## Finding the biaxial strain in the (100) plane that gives Cs2PNO6 (Pm) a chosen density

We want the biaxial strain in the (100) plane at which Cs2PNO6 (Pm) has a density of 3.00 g/cm³, give or take 0.01 g/cm³, and find it with PBEsol in GPAW 26.7.0. The set of possible runs is fixed: -2, -1, 0, +1 and +2 %.

The first run, at 0 %, gives 3.02 g/cm³.

The current value is too high. It is known that stretching a crystal usually lowers its density, so +2 % is the sensible next step. The run at +2 % gives 2.97 g/cm³.

On a straight line through the two most recent points, the target would be met at about +0.8 %. The closest available setting, +1 %, gives 3.00 g/cm³.

This meets the target of 3.00 g/cm³ within the tolerance, so no further runs are needed.